The aim here is to find the biaxial strain in the (001) plane for which CsRbCl2 (P4/mmm) has a minimum direct gap of 4.81 eV, within 0.01 eV, using PBE calculations in VASP 6.6.1. Runs are limited to -1, 0, +1 and +2 %, and no intermediate settings are available.

We begin at 0 %, which gives 4.91 eV.

This is too high, and a single run does not show which way to go, so a second run is made at +1 %. It gives 4.80 eV. The result is within the tolerance of the target value, so no further runs are needed.